Tuning of the volume per atom of GaAl3N4 (Cm) by biaxial strain in the (001) plane

At which biaxial strain in the (001) plane does the volume per atom of GaAl3N4 (Cm) come to 10.552 Å³, within 0.010 Å³? This is answered by PBEsol calculations carried out in VASP 6.6.1. Calculations can be carried out only at -1, -0.5, 0, +0.5 and +1 %.

The calculation at 0 % yields 10.690 Å³. It is known that stretching a crystal usually gives it more volume. With the current value too high, -0.5 % was therefore chosen next, and 10.621 Å³ was obtained. The linear estimate based on the last two runs is -1.00 %. Taking the nearest available setting, -1 %, yields 10.551 Å³. The target of 10.552 Å³ is thus met within the tolerance, and the search is concluded after three runs.